Using LDA in GPAW, we look for the biaxial strain in its plane at which GeSe (single layer) reaches an electron affinity of 4.62 eV, allowing a deviation of 0.01 eV. The calculations can only be run at the following settings: 0, +0.75, +1.5 and +2.25 %.

Our first run is at 0 %. It gives 4.51 eV. Since the first run, made at the end of the range, gave a value that was too low, every setting that could raise it lies on the same side. We take +0.75 % next and find 4.57 eV. A straight line through the last two runs reaches the target at about +1.37 %. The nearest setting available is +1.5 %, which gives 4.63 eV. With this value inside the tolerance, the search is complete after three runs.

The table below lists every run described above, in the order in which it was made.

| strain (%) | electron affinity (eV) |
|---|---|
| 0 | 4.51 |
| 0.75 | 4.57 |
| 1.5 | 4.63 |